Finding the strain along [0001] under uniaxial stress that gives MgZrBi2 (R-3m) the wanted transverse strain

This section looks for the strain along [0001] under uniaxial stress that brings the transverse strain of MgZrBi2 (R-3m) to 0.390 % within 0.040 %. Each run is a PBEsol calculation in SIESTA. You can pick from -1, -0.5, +0.5 and +1 %, and no other settings are possible for the runs.

We start at -0.5 % and get 0.191 %.

It helps to remember that a crystal that is stretched in one direction usually shrinks across it. Our value is too low, so -1 % is the next setting on the right side, and it gives 0.371 %. That falls within the tolerance, so the search is finished.